**Screening of crystals of space group Imm2 for a chosen maximum zone-centre phonon frequency without LO shift**

This search covers 14 crystals of space group Imm2. It looks for a maximum zone-centre phonon frequency without LO shift of 215 cm⁻¹, within 20 cm⁻¹. Each run is an r2SCAN calculation in the unnamed code for a single candidate. Earlier calculations give the mean nearest-neighbour distance for every candidate. The table lists them.

```
candidate   mean nearest-neighbour distance (Å)
Ga2In3P5                                  2.424
Al5Sb2As3                                 2.499
GaIn2Sb3                                  2.719
AlGa2SbAs2                                2.503
La2Al2InSb                                2.885
LaYAl2O6                                  1.984
Ga3As2P                                   2.393
BaSrZr2O6                                 2.203
MgCd2Te3                                  2.811
Ga2In3As5                                 2.522
Ga2InAs3                                  2.481
TaNbN2                                    2.217
GaIn2N3                                   2.021
Zn3Te2Se                                  2.524
```

Guide for the search: earlier results for crystals of space group Imm2. In these, the maximum zone-centre phonon frequency without LO shift is mostly lower where the mean nearest-neighbour distance is larger. The first candidate is Ga3As2P. Its maximum zone-centre phonon frequency without LO shift comes out as 359 cm⁻¹. Since the value is too high, Zn3Te2Se follows. Its mean nearest-neighbour distance of 2.524 Å is larger. The calculation gives 210 cm⁻¹. The tolerance is met. This crystal is the result of the search.